For TiNiSi (Pnma), the biaxial strain in the (001) plane is sought at which the mean nearest-neighbour distance equals 2.4022 Å to within 0.0020 Å. The runs are done with PBEsol in VASP. Runs are available only at -1.5, 0, +1.5 and +3 %.

A first calculation at 0 % yields 2.3753 Å. It is known that stretching a crystal usually moves its atoms apart. The value so far being too low, +1.5 % was chosen next and gave 2.3916 Å. A straight line through the last two runs reaches the target at about +2.5 %. The nearest available setting, +3 %, gives 2.4033 Å. This is within the tolerance. The search ends after three runs.